The target is a band gap of 6.26 eV, within 0.20 eV. There are 14 crystals of space group C2 that contain oxygen to choose from. Candidates are calculated one by one, using PBEsol in VASP. The table below shows the mean nearest-neighbour distance for each candidate. These values come from earlier calculations.

```json
[
  {"candidate": "Si2CO6", "mean nearest-neighbour distance (Å)": 1.4878},
  {"candidate": "Lu3Y3Ta2O14", "mean nearest-neighbour distance (Å)": 2.0795},
  {"candidate": "SiGeSn2O8", "mean nearest-neighbour distance (Å)": 1.7412},
  {"candidate": "MgHgAs2O7", "mean nearest-neighbour distance (Å)": 1.7860},
  {"candidate": "AuSbP2O7", "mean nearest-neighbour distance (Å)": 1.6663},
  {"candidate": "Ti2SiO6", "mean nearest-neighbour distance (Å)": 1.7073},
  {"candidate": "HfSi4GeO12", "mean nearest-neighbour distance (Å)": 1.6490},
  {"candidate": "ZrTiFe2Pb2Bi2O12", "mean nearest-neighbour distance (Å)": 1.9915},
  {"candidate": "MgZn2Cd3O6", "mean nearest-neighbour distance (Å)": 2.0352},
  {"candidate": "Li4ZrTiO6", "mean nearest-neighbour distance (Å)": 2.0065},
  {"candidate": "K2GePbO4", "mean nearest-neighbour distance (Å)": 2.0769},
  {"candidate": "Ta2AsPO10", "mean nearest-neighbour distance (Å)": 1.7057},
  {"candidate": "ZrWBi2O8", "mean nearest-neighbour distance (Å)": 2.0039},
  {"candidate": "LuInSi2O7", "mean nearest-neighbour distance (Å)": 1.7331}
]
```

Earlier results for crystals of space group C2 that contain oxygen show a trend. Those with a larger mean nearest-neighbour distance mostly have a smaller band gap. This guides the choice.

1. The search begins with K2GePbO4. The band gap is 2.79 eV.
2. This lies below the target. A smaller mean nearest-neighbour distance should help. HfSi4GeO12 is taken next, with a mean nearest-neighbour distance of 1.6490 Å. The result is 4.74 eV.
3. The value falls short. So the search moves to a smaller mean nearest-neighbour distance. Next is Si2CO6, with 1.4878 Å. It yields 6.13 eV.

That is close enough to 6.26 eV. So this crystal is the answer. It took three runs.